# Finding the strain along [1-100] under uniaxial stress that gives GeO2 (P3_221) a chosen transverse strain

The aim is a transverse strain of 0.197 % for GeO2 (P3_221), within 0.030 %, and the setting to vary is the strain along [1-100] under uniaxial stress. Each run is a SevenNet-0 calculation in SevenNet. My calculations are limited to the following settings: -1.5, -0.75, +0.75 and +1.5 %.

At +0.75 % I obtain -0.154 %. I have a value that is too low. Because a crystal that is stretched in one direction usually shrinks across it, the next setting to try is -0.75 %, and it yields 0.146 %. The last step went the right way but not far enough, so I go on to -1.5 %. This gives 0.289 %. No available setting works here. The target of 0.197 % falls between the results of the neighbours -1.5 % and -0.75 %, and neither is within the tolerance. The closest is -0.75 % at 0.146 %. Interpolating linearly, I would expect the target at roughly -1.02 %.